### Films with (11-20) faces selected by surface energy

Which of 11 films with (11-20) faces has a surface energy of 0.366 J/m², to within 0.070 J/m²? The surface energy is obtained candidate by candidate from PET-MAD-S 1.6 calculations in UPET 0.3.1. Values of mean nearest-neighbour distance for the candidates, obtained in earlier calculations, are collected in the table below.

| candidate | crystal structure | film | mean nearest-neighbour distance (Å) |
|---|---|---|---|
| Bi(11-20) | R-3m | 9.2 Å | 3.034 |
| Al3Ga2As2P3(11-20) | R3m | 5.9 Å | 2.364 |
| YAl2InN4(11-20) | R3m | 6.3 Å | 2.006 |
| WMo2N3(11-20) | P-6m2 | 8.5 Å | 2.102 |
| CuAuSn2(11-20) | P-3m1 | 4.3 Å | 2.599 |
| Cd2TeS(11-20) | R3m | 4.4 Å | 2.547 |
| TiWCN(11-20) | P3m1 | 5.7 Å | 2.047 |
| ZnCu6(11-20) | R-3m | 3.8 Å | 2.437 |
| CdS(11-20) | wurtzite | 4.1 Å | 2.460 |
| PtSb2(11-20) | P-3m1 | 7.9 Å | 2.616 |
| Ga5As4P(11-20) | R3m | 8.1 Å | 2.405 |

Earlier calculations on films with (11-20) faces indicate that mean nearest-neighbour distance and surface energy mostly move in opposite directions: a larger mean nearest-neighbour distance usually accompanies a lower surface energy. The candidates are chosen accordingly.

For the first candidate, YAl2InN4(11-20), the calculation gives 1.714 J/m². Since the result is too high, ZnCu6(11-20) is chosen next for its larger mean nearest-neighbour distance (2.437 Å). Its calculation yields 1.776 J/m². The calculation for ZnCu6(11-20) contradicts the rule of thumb, moving the result away from the target. Other factors besides the mean nearest-neighbour distance play a role, and the search continues. As the result exceeds the target, the next candidate has a larger mean nearest-neighbour distance. This is Bi(11-20), at 3.034 Å, which gives 0.333 J/m². This crystal is therefore the one sought, and the search ends.